Question: at what biaxial strain in the (001) plane does the density of Fe3CoNi5Pt3 (Pmm2) reach 12.275 g/cm³, within 0.010 g/cm³? I answered this with SevenNet-l3i5 calculations in SevenNet. Only -2.25, -1.5, -0.75 and 0 % can be run, and nothing in between.

I began at 0 % and got 12.240 g/cm³. The last value is too low, and stretching a crystal usually lowers its density. The next setting is therefore -1.5 %, with a result of 12.384 g/cm³. Since -1.5 % and 0 % bracket the target, I ran -0.75 % in between. Result: 12.309 g/cm³. Result: no match. The neighbouring settings -0.75 % and 0 % straddle 12.275 g/cm³, and neither is within the tolerance. -0.75 % is nearest, at 12.309 g/cm³, and a linear estimate between them places the target at about -0.38 %.